We search 12 crystals that contain zinc for a minimum direct gap of 0.784 eV, within 0.100 eV, running LDA in GPAW on a single candidate at each step. A relaxation with r2SCAN+D3(BJ) precedes these calculations and supplies the crystal structures. We already know the mean atomic mass of each candidate. The values follow.

| candidate | structure | mean atomic mass (u) |
|---|---|---|
| ZnCdH4O4 | P2/m | 24.6 |
| ZnCdSn2O4 | Imm2 | 59.9 |
| Li2MgZnF6 | P4/mmm | 21.8 |
| ZnSn7O8 | Pmm2 | 64.0 |
| ZnPS3 | C2/m | 38.5 |
| MgZnCl4 | P-4m2 | 38.6 |
| ZnSnO2 | P4mm | 54.0 |
| ZnTe | R-3m | 96.5 |
| ZnSn5O6 | Pm | 62.9 |
| ZnSn3O4 | Pmm2 | 60.7 |
| ZnHgSe2 | P-3m1 | 106.0 |
| ZnH6C2 | P2_1/c | 10.6 |

Among crystals that contain zinc, a higher mean atomic mass mostly goes with a smaller minimum direct gap, according to earlier results. The search uses this to choose among the candidates.

First, we calculate ZnPS3 and obtain 2.277 eV. To bring the result down toward the target, we choose a higher mean atomic mass: ZnSn7O8 with 64.0 u, giving 1.374 eV. This is too high, so the next candidate has a higher mean atomic mass: ZnTe, at 96.5 u. It gives 0.783 eV. After three runs, ZnTe reaches 0.783 eV and so meets the target of 0.784 eV.